Biaxial strain in the (010) plane needed to reach a target strain normal to the plane for BaSrTi2O6 (Amm2)

At which biaxial strain in the (010) plane does the strain normal to the plane of BaSrTi2O6 (Amm2) reach 0.48 %, within 0.05 %? Calculations with PBEsol in VASP answer this. Runs are possible only at -1, -0.5, +0.5 and +1 %.

Starting at -0.5 % yields 0.25 %. Next is -1 %, chosen because a crystal that is stretched in a plane usually gets thinner across it and the value so far is too low. It gives 0.50 %. The target of 0.48 % is met within the tolerance, and the search is complete after two runs. For exactly 0.48 %, interpolation gives about -0.960 %.